The mean nearest-neighbour distance of crystals that contain silver and the selection of a candidate

In this section, 10 crystals that contain silver were searched for one with a mean nearest-neighbour distance of 2.74 Å to within 0.03 Å. The runs were made one after another with PBE+D4 in CP2K 2026.2. The mean atomic mass of each candidate was already known and is listed in the following table.

| candidate | mean atomic mass (u) |
|---|---|
| NaLiAg8Cl10 (P-1) | 62 |
| AlGaAg2O4 (Pc) | 47 |
| Cs2KAgF6 (Fm-3m) | 53 |
| LiAgF3 (R3c) | 34 |
| KAg3Cl4 (Pm-3m) | 63 |
| AlAg (C2/m) | 67 |
| NaAg2PS4 (P-42c) | 50 |
| InAgO2 (R-3m) | 64 |
| Cs2NaAgF6 (Fm-3m) | 51 |
| NaAg2PS4 (P-42_1m) | 50 |

Among crystals that contain silver, a higher mean atomic mass had mostly gone with a larger mean nearest-neighbour distance in earlier results. The choice of candidates followed this trend. The search began with InAgO2, which gave 2.12 Å. Since the result was too low, the search moved to AlAg, a crystal with a higher mean atomic mass of 67 u. Its value was 2.75 Å. This result met the target of 2.74 Å within the tolerance, so the crystal sought had been identified after two runs.